We look for the biaxial strain in its plane at which GaSe (single layer) has an electron affinity of 3.83 eV. A deviation of up to 0.02 eV is accepted. The calculations use PBE in CP2K 2026.2. The available settings are limited to -0.8, 0, +0.8 and +1.6 %.

A first calculation at 0 % yields 3.98 eV. The first value lies above the target. One run cannot tell which way to move. A second run at +0.8 % gives 4.12 eV. A linear estimate from the last two runs puts the target near -0.86 %. The closest setting that can be used is -0.8 %. The run there gives 3.83 eV. The result lies within the tolerance. The search took three runs in total.